Runs with PBE in GPAW are used to pin down the share of Ge replaced by C at which the mean nearest-neighbour distance of Si3Ge4Sn (Amm2) equals 1.99 Å, to within 0.02 Å. For reference, the available settings are 0, 37.5, 62.5, 87.5 and 100 %, and no others.

The first run, at 62.5 %, gives 2.07 Å.

That is too high, and one run does not show which way to go, so a second run is made at 37.5 %. It gives 2.15 Å.

A straight line through the last two runs reaches the target at about 87 %. The nearest setting available is 87.5 %, which gives 1.99 Å.

This is within tolerance, so the answer is 87.5 %, giving 1.99 Å against a target of 1.99 Å. In all, three runs were needed.

Full list of runs, earliest at the top:

<table>
<tr><th>share replaced (%)</th><th>mean nearest-neighbour distance (Å)</th></tr>
<tr><td>62.5</td><td>2.07</td></tr>
<tr><td>37.5</td><td>2.15</td></tr>
<tr><td>87.5</td><td>1.99</td></tr>
</table>